Hf2TeSeS2 (P3m1): setting the density with the biaxial strain in the (0001) plane

We want to find the biaxial strain in the (0001) plane at which Hf2TeSeS2 (P3m1) has a density of 7.234 g/cm³, give or take 0.030 g/cm³. To find it, we run PBE+D3(BJ) calculations in GPAW 26.7.0. The available settings are limited to -1.2, 0, +1.2 and +2.4 %.

The first run, at +2.4 %, gives 7.056 g/cm³. Our current value is too low, and stretching a crystal usually lowers its density. The search therefore moves to 0 %, which gives 7.286 g/cm³. Since the runs at 0 % and +2.4 % bracket the target, the next run is at +1.2 %, in between. The result is 7.161 g/cm³. Neither 0 % nor +1.2 %, which are neighbours among the settings, gives a result within the tolerance, although the target of 7.234 g/cm³ lies between their results. The closest is 0 %, with 7.286 g/cm³. A straight line between the two points reaches the target at about +0.5 %.